## Screening crystals of space group Imma for a target volume per atom

The volume per atom of 13 crystals of space group Imma is calculated one by one with PBE (VASP) until one reaches 11.6 Å³ within 0.7 Å³. Table of candidates with mean atomic mass, known in advance:

| candidate | mean atomic mass (u) |
|---|---|
| LuAlSn | 106.9 |
| SiSn2 | 88.5 |
| AgBiI4 | 137.4 |
| SrHfO3 | 62.8 |
| CoSi12B2 | 27.8 |
| Hf2TaNbC4 | 84.9 |
| Si5Ge2 | 40.8 |
| CaBi2O4 | 74.6 |
| YNiCu | 70.4 |
| FeCo | 57.4 |
| ScPdRu | 84.1 |
| Pr3GaCo5 | 87.5 |
| Ca3SiO | 32.9 |

Guide for the search: in earlier results for crystals of space group Imma, volume per atom mostly rises with mean atomic mass, a higher mean atomic mass going with a larger volume per atom.

Start with Pr3GaCo5: 18.7 Å³. Above target, so lower mean atomic mass next: SrHfO3, mean atomic mass 62.8 u, gives 13.9 Å³. A line through the last two points gives mean atomic mass near 51.0 u. FeCo, at 57.4 u, is nearest. Result 11.4 Å³. This crystal fits. No further candidates checked.